# Determination of the biaxial strain in the (001) plane at which Ti2N (rutile) attains a specified basal-plane Drude plasma energy

At which biaxial strain in the (001) plane does the basal-plane Drude plasma energy of Ti2N (rutile) come to 2.995 eV, to within 0.020 eV? This is answered here by PBEsol calculations using VASP 6.6.1. No settings other than 0, +1.2, +2.4 and +3.6 % are available for runs.

A first calculation is made at 0 %, with the result 3.209 eV. The first run was made at an extreme of the available settings, and the value obtained was too high. Only the settings on one side therefore remain, and +2.4 % is taken next. It gives 2.998 eV. The tolerance is met, and no further runs are needed. In all, two runs were made.